The task is to pick out, from 10 sheets that contain zirconium, one with an ionisation energy of 6.12 eV within 0.09 eV. The candidates are calculated singly with HSE06@PBE in GPAW. Before these calculations, we relaxed all structures with r2SCAN.

We already have the band gap for all candidates from earlier work, as follows.

| candidate | band gap (eV) |
|---|---|
| ZrBr2 | 1.14 |
| ZrI2 | 0.85 |
| ZrCl2 | 1.15 |
| Zr2SeS3 | 1.85 |
| ZrHf2Se4S2 | 1.67 |
| Zr3PtSeS7 | 1.55 |
| ZrMo2O8 | 5.09 |
| Zr2PtSe2S4 | 1.97 |
| ZrHfSe4 | 1.41 |
| Zr3TeSeS4 | 1.63 |

In earlier results for sheets that contain zirconium, those with a larger band gap have tended to show a higher ionisation energy, and we use that to choose the next candidate.

The search opens with ZrMo2O8. Its ionisation energy is 9.98 eV.

That is too high, so we moved to a crystal with a smaller band gap: Zr2SeS3, at 1.85 eV. It gives 6.62 eV.

A linear estimate from the last two results points to a band gap near 1.37 eV. The nearest remaining candidate is ZrHfSe4 (1.41 eV), which gives 6.07 eV.

This is the one we were looking for, found after three runs.